# Locating a specified band gap among crystals of space group P3m1 that contain nitrogen

The task is to find which of 11 crystals of space group P3m1 that contain nitrogen has a band gap of 2.4 eV, within 0.1 eV. The band gap is calculated for one candidate at a time with AM05 in SIESTA. Before these calculations, all structures had been relaxed with PBEsol. Already known for every candidate is the mean atomic mass, listed here:

| candidate | mean atomic mass (u) |
|---|---|
| Al5BN6 | 19 |
| Ga2InSb2N | 85 |
| Ga6AsN5 | 47 |
| ScInN2 | 47 |
| Al5InN6 | 28 |
| ScAl3N4 | 23 |
| ScAl5N6 | 22 |
| In2AsN | 80 |
| InAlN2 | 42 |
| TaNbN | 96 |
| Sc2GaN3 | 34 |

Among crystals of space group P3m1 that contain nitrogen, a higher mean atomic mass mostly goes with a smaller band gap, according to earlier results. This guides the choice of candidates.

The search starts with TaNbN, which gives 0.0 eV. The result lies below the target. Next is InAlN2, whose mean atomic mass of 42 u is lower, and the calculation gives 1.1 eV. Since the value is below the target, a crystal with a lower mean atomic mass is chosen next. This is Al5BN6, at 19 u, and it gives 2.9 eV. From the last two results, a linear estimate puts the target at about 25 u in mean atomic mass. Among those left, ScAl3N4 is nearest at 23 u, and its result is 3.0 eV. The rule of thumb fails for ScAl3N4, whose result is further from the target. Other factors besides mean atomic mass play a part, and the search continues. To lower the result, the search moves to a higher mean atomic mass, choosing Sc2GaN3 (34 u). Its result is 2.4 eV. The result is close enough to the target, and the search stops at this crystal.